## Minimum direct gap of ZnTl2GeSe4 (I-42m) as a function of biaxial strain in the (001) plane

To locate the biaxial strain in the (001) plane that brings the minimum direct gap of ZnTl2GeSe4 (I-42m) to 1.169 eV (tolerance 0.020 eV), we carried out a series of GLLB-SC calculations with GPAW. These calculations were performed on structures relaxed earlier with PBEsol. Calculations are available only at the following settings: -2, -1, 0, +1 and +2 %.

The first setting, 0 %, gives a value of 1.083 eV. The value falls short of the target. To establish the direction of change, a second calculation was performed at -2 %, yielding 0.920 eV.

From a linear estimate based on the last two runs, the target should be reached near +1.1 %. The run at +1 %, the nearest available setting, gives 1.165 eV. With the target of 1.169 eV reproduced within the tolerance, the search is complete.